We want to find the biaxial strain in the (0001) plane at which Si7Sn9 (P3m1) has a strain normal to the plane of -0.39 %, give or take 0.08 %. To get there we run PBEsol calculations in VASP. The settings we can run are -1.5, -0.75, +0.75 and +1.5 %, and those are the only ones available to us.

First we try -1.5 %. The result is 0.88 %. Here the physics tells us where to go: a crystal that is stretched in a plane usually gets thinner across it. Our value is too high, so we step to -0.75 % and get 0.42 %. A straight line through the two most recent points crosses the target at about +0.57 %. Running at the nearest setting, +0.75 %, gives -0.39 %. This result is close enough to the target of -0.39 %, which ends the search.